### Finding the biaxial strain in the (001) plane at which SnO2 (rutile) attains a chosen density

This section concerns the biaxial strain in the (001) plane needed for the density of SnO2 (rutile) to reach 6.67 g/cm³, within a tolerance of 0.01 g/cm³. I ran PBEsol calculations in CP2K at successive settings. Calculations can be carried out only at the following settings: -1.5, -1, -0.5 and 0 %.

I began at 0 % and obtained 6.58 g/cm³. Given that stretching a crystal usually lowers its density, and that the value so far was too low, the appropriate next setting was −1 %. At this setting I found 6.67 g/cm³. This meets the target: at −1 % the value is 6.67 g/cm³, reached after two runs.